# Searching crystals of three elements for a given mean nearest-neighbour distance

The aim is a crystal with a mean nearest-neighbour distance of 2.4499 Å, within 0.0500 Å, chosen from 12 crystals of three elements. Candidates are calculated one by one with PBE+D3(BJ) in VASP. Each candidate comes with a known mean atomic mass, given in this table.

| candidate | structure | mean atomic mass (u) |
|---|---|---|
| VReS4 | P-6m2 | 60.90 |
| ZrNCl | R-3m | 46.89 |
| ScVTe4 | P-6m2 | 101.05 |
| AlGaAu | half-Heusler | 97.89 |
| CdPbS2 | P-6m2 | 95.93 |
| B2AsN | Pmm2 | 27.64 |
| NbSeS | R3m | 67.98 |
| NiSnH3 | Cmcm | 36.09 |
| Pt3TeSe5 | P3m1 | 123.08 |
| Bi5SbSe6 | P3m1 | 136.71 |
| Ti2SiO2 | I-4m2 | 31.16 |
| Cd2Sb2Te5 | P-3m1 | 122.93 |

Among crystals of three elements, a higher mean atomic mass has mostly gone with a larger mean nearest-neighbour distance in earlier results, so I let that steer the search.

Starting with NiSnH3, I get 1.4391 Å.

Since the value lies below the target, I choose a crystal with a higher mean atomic mass. This is Cd2Sb2Te5 (122.93 u), which gives 3.0031 Å.

A straight line through the last two results puts the target at a mean atomic mass of about 92.21 u. Of the crystals left, CdPbS2 comes nearest, at 95.93 u, and it gives 2.5952 Å.

That is too high, so I turn to a crystal with a lower mean atomic mass: NbSeS, at 67.98 u. It gives 2.5055 Å.

From a linear estimate based on the last two results, the target should lie near a mean atomic mass of 50.66 u. The closest remaining candidate is ZrNCl (46.89 u). It gives 2.3350 Å.

Drawing a straight line through the two latest points, I expect the target at a mean atomic mass of about 61.10 u. I take VReS4, at 60.90 u, the nearest one left, and obtain 2.3623 Å.

I was aiming for 2.4499 Å. By the guiding rule and what I have computed, the mean atomic mass of the crystal I am after should lie between 60.90 u and 67.98 u. None of the remaining candidates sits in that interval, so I end the search. The closest was NbSeS, at 2.5055 Å.